At which biaxial strain in the (001) plane does the volume per atom of AlGa2As2N (I-4m2) reach 18.195 Å³, within 0.030 Å³? PBEsol calculations in Quantum ESPRESSO answer this. Runs are possible at -1, 0, +1 and +2 %, and at no other setting.

The search begins at 0 %, which gives 18.363 Å³.

We know that stretching a crystal usually gives it more volume. With the current value too high, this points to −1 %, which yields 18.178 Å³.

This matches the target 18.195 Å³ within the tolerance, so no further run is needed. The search uses two runs.